**Determination of the share of P replaced by As that gives SiP2O7 (P2_1/c) the required lattice parameter c**

This section describes a search for the share of P replaced by As that brings the lattice parameter c of SiP2O7 (P2_1/c) to 6.44 Å, within 0.01 Å. All runs use PBE in CP2K. Calculations are available only at the following settings: 0, 25, 50, 75 and 100 %.

The first run, at 75 %, gives 6.57 Å. The target has been exceeded. A second point is needed to determine the direction, so a run at 25 % follows, giving 6.44 Å. At 25 %, the value of 6.44 Å is sufficiently close to 6.44 Å. In total, two runs were needed.